Minimum direct gap as a selection criterion for crystals that contain phosphorus

Which of 11 crystals that contain phosphorus has a minimum direct gap of 4.37 eV, within 0.10 eV? The minimum direct gap is calculated with HSE06 in VASP, one candidate at a time. All calculations used structures previously relaxed with LDA.

The search is guided by the mean atomic mass, which is known for all candidates:

<table>
<tr><th>candidate</th><th>structure</th><th>mean atomic mass (u)</th></tr>
<tr><td>GaP</td><td>zinc blende</td><td>50</td></tr>
<tr><td>Al3Ga3As5P</td><td>P3m1</td><td>58</td></tr>
<tr><td>AlP</td><td>zinc blende</td><td>29</td></tr>
<tr><td>AlB3P4</td><td>P-43m</td><td>23</td></tr>
<tr><td>InP</td><td>zinc blende</td><td>73</td></tr>
<tr><td>Al2Ga2InP5</td><td>Imm2</td><td>46</td></tr>
<tr><td>Ga4SbP3</td><td>Amm2</td><td>62</td></tr>
<tr><td>GaInAsP</td><td>R3m</td><td>73</td></tr>
<tr><td>GaAlP2</td><td>P3m1</td><td>40</td></tr>
<tr><td>Al3GaAsP3</td><td>R3m</td><td>40</td></tr>
<tr><td>BP</td><td>zinc blende</td><td>21</td></tr>
</table>

For crystals that contain phosphorus, earlier results suggest that a higher mean atomic mass usually comes with a smaller minimum direct gap, so the choice follows that trend.

1. The calculation for InP, the first candidate, gives a minimum direct gap of 1.68 eV.
2. A candidate with a lower mean atomic mass should bring the value up. The next one is AlB3P4, whose mean atomic mass is 23 u, and it gives 1.62 eV.
3. With AlB3P4, the value went in the wrong direction. The mean atomic mass evidently does not decide the result on its own, and the search goes on. Since the value falls short of the target, we turn to a crystal with a lower mean atomic mass, BP (21 u). Its result is 4.41 eV.

Its result lies within the tolerance, so this is the crystal that was looked for.